# Finding the biaxial strain in the (0001) plane at which SiO2 (P3_121) reaches a target in-plane stress

Here the biaxial strain in the (0001) plane is varied until the calculated in-plane stress of SiO2 (P3_121) lies within 0.200 GPa of 0.846 GPa. All runs use non-SCC DFTB in DFTB+ 25.1. Runs are possible only at the following settings: -2.4, -1.2, +1.2 and +2.4 %.

The initial run is made at +2.4 % and returns 1.651 GPa. It is known that more stretching needs more tensile stress. With the value so far too high, the workflow continues on the side this indicates and calculates +1.2 %, which yields 0.859 GPa. The value is close enough to the target, and the workflow ends the search at this point.